For ScGe2SbTe5 (P3m1), the question is at which pressure the density reaches 6.567 g/cm³, within 0.020 g/cm³. Calculations with LDA in SIESTA answer it one run at a time. The calculations can only be carried out at a fixed set of settings, namely 0, 1, 2 and 3 GPa.

A first calculation at 0 GPa yields 6.240 g/cm³. With the current result too low, physics offers a clear hint: pressure raises the density. Following that hint, the search moves to 2 GPa, which gives 6.467 g/cm³. A straight line through the last two runs reaches the target at about 2.9 GPa. The nearest available setting is 3 GPa, which gives 6.571 g/cm³. This result is within the tolerance, which brings the search to an end.